We look among 12 crystals of space group Pmmm for one with a shear modulus of 80 GPa, to within 5 GPa. Each candidate is calculated separately with PET-OMAD-S in UPET 0.3.1. For each candidate we already have the volume per atom from previous calculations, as listed here:

| candidate | volume per atom (Å³) |
|---|---|
| ZrNb7N8 | 10.6 |
| YZrB4 | 10.9 |
| Pt3SnS4 | 20.2 |
| V4Si3Ge | 12.9 |
| Pt3GeS4 | 19.3 |
| NbV2WGe8 | 14.9 |
| Ti2AlCu | 14.7 |
| ZrTiSi2 | 15.8 |
| Nb3Al5 | 16.1 |
| Pt3PbS4 | 21.0 |
| ZnGaCu | 15.5 |
| Ge4Se3S | 20.9 |

Among crystals of space group Pmmm, a larger volume per atom has mostly gone with a lower shear modulus in earlier results, and this guides which candidate to try next.

We start with Ge4Se3S. It gives 33 GPa. That is below the target, so the next candidate should have a smaller volume per atom: Pt3GeS4, whose volume per atom is 19.3 Å³. It gives 19 GPa. The rule of thumb failed for Pt3GeS4, whose result moved away from the target. Volume per atom is only part of the picture, and the search goes on. To bring the value up toward the target, we try a smaller volume per atom. ZnGaCu, at 15.5 Å³, gives 34 GPa. Since the value is too low, the next choice is YZrB4, whose volume per atom of 10.9 Å³ is smaller. It yields 179 GPa. The last two results, joined by a straight line, indicate a volume per atom of about 14.0 Å³. The next candidate is therefore Ti2AlCu, whose volume per atom of 14.7 Å³ is closest, and the calculation gives 40 GPa. According to a straight line through the two most recent results, the target corresponds to a volume per atom of about 13.6 Å³. The candidate closest to this value is V4Si3Ge, with 12.9 Å³, and it produces 76 GPa. That result is within the tolerance, so this crystal is the one sought.